LDA calculations in GPAW, one candidate at a time, are used to find which of 14 crystals that contain lead has a minimum direct gap of 1.213 eV to within 0.100 eV. The calculations used structures previously relaxed with PBE.

The table lists the mean atomic mass, known beforehand, for each candidate.

| candidate | structure | mean atomic mass (u) |
|---|---|---|
| Sr2HfPbO6 | Pmm2 | 65.7 |
| CsPbCl3 | cubic perovskite | 89.3 |
| CsPbI2Cl | P4/mmm | 125.9 |
| CsPbCl3 | I4/mcm | 89.3 |
| TaPb2SbS6 | C2/m | 90.9 |
| SrTiSnPbO6 | F-43m | 55.7 |
| MgPbTeSe | R3m | 109.5 |
| SnPbTeSe | R3m | 133.1 |
| CdPbTeSe | P3m1 | 131.5 |
| HfTiPb2O6 | Pmm2 | 73.7 |
| MgPb4Se2S3 | Cm | 110.7 |
| Pb5TeS4 | C2/m | 129.2 |
| HfPb3F10 | Pmmm | 70.7 |
| CsPbBr3 | I4/mcm | 116.0 |

Among crystals that contain lead, a higher mean atomic mass has mostly gone with a smaller minimum direct gap in earlier results. The search uses this to pick candidates. SrTiSnPbO6 is calculated first and gives 2.859 eV. To bring the value down, MgPbTeSe is chosen for its higher mean atomic mass (109.5 u). Result: 0.795 eV. A straight line through the last two results puts the target at a mean atomic mass of about 98.6 u. Nearest remaining: TaPb2SbS6 (90.9 u), which gives 0.375 eV. TaPb2SbS6 does not follow the trend in mean atomic mass and moves away from the target. Proceeding with the remaining candidates. To bring the value up, Sr2HfPbO6 is chosen for its lower mean atomic mass (65.7 u). Result: 1.146 eV. That is within the tolerance around the target of 1.213 eV, so this crystal is the answer. The search took four runs.